The density of K2La2Ti3O10 (I4/mmm) should reach 4.65 g/cm³, within 0.01 g/cm³. The biaxial strain in the (110) plane needed for this is found by PBE calculations in VASP 6.6.1. Results can be obtained for -0.8, 0, +0.8 and +1.6 %, but not for intermediate or other settings.

The run at 0 % comes first and gives 4.77 g/cm³. As the value is too high and stretching a crystal usually lowers its density, the next run uses +0.8 %. The result is 4.72 g/cm³.

A straight line through the last two runs reaches the target at about +1.92 %. The nearest available setting, +1.6 %, gives 4.66 g/cm³. The result meets the target of 4.65 g/cm³ within tolerance, so the search stops here, after three runs.

The runs described above are collected below in the order performed.

| strain (%) | density (g/cm³) |
|---|---|
| 0 | 4.77 |
| 0.8 | 4.72 |
| 1.6 | 4.66 |